# Choosing one of the crystals that contain copper by its maximum zone-centre phonon frequency without LO shift

In this part I wanted to find out which of 12 crystals that contain copper has a maximum zone-centre phonon frequency without LO shift of 984.36 cm⁻¹, within 20.00 cm⁻¹. I calculated the maximum zone-centre phonon frequency without LO shift for one candidate at a time with PBEsol in VASP 6.6.1.

For each candidate, the mean nearest-neighbour distance is known from earlier calculations, as shown in the following table.

```
candidate  structure  mean nearest-neighbour distance (Å)
CuBiO2          R-3m                                 1.95
Co3Cu5         Im-3m                                 2.43
TiTaCu        P4/nmm                                 2.67
CoNiCu          I4mm                                 2.43
ScCuAs2       P4/nmm                                 2.60
ScCu       CsCl type                                 2.78
AlCu2Ag        F-43m                                 2.60
CuI         wurtzite                                 2.57
K3Cr2CuO8      P-3m1                                 1.91
Cu2AgIr        I-4m2                                 2.63
Sc2CuSn        F-43m                                 2.93
TiGaCu2      Heusler                                 2.57
```

Since earlier results for crystals that contain copper show that a larger mean nearest-neighbour distance mostly means a lower maximum zone-centre phonon frequency without LO shift, I used the mean nearest-neighbour distance to decide where to look next.

1. The search started with CuI, whose maximum zone-centre phonon frequency without LO shift turned out to be 153.10 cm⁻¹.
2. To bring the result up, I went to K3Cr2CuO8, which has a smaller mean nearest-neighbour distance (1.91 Å). Its result was 973.28 cm⁻¹.

This crystal is the one I was looking for, so the search ended there.